## Worked example: which pressure yields the wanted electron mean free path at 300 K for Mo (bcc)

We want the pressure at which Mo (bcc) has an electron mean free path at 300 K of 13.57 nm. A deviation of up to 0.04 nm is acceptable. The calculations use PBEsol in the unnamed code. The allowed settings are 0, 2.5, 5, 7.5 and 10 GPa, and no others.

A first calculation at 0 GPa yields 12.70 nm. A first result below the target at the outermost setting leaves only one direction open. The search therefore turns to 2.5 GPa and finds 12.94 nm. A linear estimate from the last two runs gives about 9.1 GPa. The nearest setting we can use is 10 GPa. There the value is 13.58 nm. This lies within the tolerance, so we are done.